I need the pressure at which AlN (wurtzite) has a minimum direct gap of 4.282 eV, with a tolerance of 0.020 eV. To find it I ran PBEsol calculations in Quantum ESPRESSO at several settings. My runs are limited to 0, 2.5, 5 and 10 GPa.

At 10 GPa the result is 4.451 eV.

The first run was at the end of the setting range, and its value was too high. With only one direction left, I moved to 2.5 GPa, which gave 4.176 eV.

A straight line through the last two runs reaches the target at about 5.4 GPa. The nearest available setting is 5 GPa, which gives 4.271 eV.

This is close enough to the target of 4.282 eV, and the search ends after three runs.